We want a crystal with a band gap of 1.91 eV, within 0.06 eV, from a list of 10 crystals that contain tellurium. Method: HSE06@PBE, program: GPAW 26.7.0, one candidate per run. The crystal structures were relaxed beforehand with PBE.

For guidance, the mean atomic mass of each candidate, already known:

```
candidate,mean atomic mass (u)
La2ZnP2Te (P-6m2),88.8
MgZn3Te4 (P3m1),91.4
MgZnTe2O8 (P2),39.4
MgCd2Te3 (P3m1),105.3
Mg2Cd2Te3Se (Pmm2),91.9
Sr2TeCl2 (Ibam),74.7
Ga2CdTe4 (I-4),108.9
Mg2Zn2TeSe2S (Fmm2),62.1
BaPt2Te3 (P4_12_12),151.7
MoTe3O12 (R-3),41.9
```

In earlier results for crystals that contain tellurium, those with a higher mean atomic mass mostly showed a smaller band gap. So we lean on the mean atomic mass when choosing.

The first run is Sr2TeCl2, giving 3.36 eV. Too high, so we chose BaPt2Te3, with a higher mean atomic mass of 151.7 u. It gives 1.39 eV. Below target. Next is Ga2CdTe4, with a lower mean atomic mass (108.9 u). Result: 1.66 eV. Too low, so we chose Mg2Cd2Te3Se, with a lower mean atomic mass of 91.9 u. It gives 1.90 eV. This one fits 1.91 eV within the tolerance, so the search ends here after four runs.